# Matching a required shear modulus within crystals that contain lithium

We calculate the shear modulus of 14 crystals that contain lithium one by one with PET-OMat-S in UPET until one lands within 1 GPa of 17 GPa. Earlier calculations supply the volume per atom for every candidate. The table collects these values.

```
candidate     structure  volume per atom (Å³)
Sr4Ca2Li3Pt3         P1                  31.2
Li2TaNbO6          P4/m                  11.7
LiMg2          P6_3/mmc                  21.6
Li4Pt             Im-3m                  19.6
Li2CuGe           F-43m                  13.2
SrCa5Li3Pt3          Cm                  28.5
Li4CuAgBi2          R3m                  18.7
Na3LiBr2Cl2        Cmm2                  30.5
LiFeN            P6_3mc                  10.7
Li2MgBi          P4/mmm                  21.2
LiMgPdSn         P4_222                  17.6
Li2MgGe2Pb          R3m                  22.4
NaLiGa2Se4       C222_1                  27.0
Li2PdH4          I4/mmm                   9.3
```

Earlier results show a trend within crystals that contain lithium. A larger volume per atom mostly comes with a lower shear modulus, which points to the next candidate.

The first calculation, for LiFeN, returns a shear modulus of 34 GPa.

That is too high, so the next candidate has a larger volume per atom: LiMgPdSn, at 17.6 Å³. It gives 29 GPa.

Too high. The next choice is LiMg2, with a larger volume per atom of 21.6 Å³, and it returns 17 GPa.

That value meets the target, which identifies this crystal and ends the search.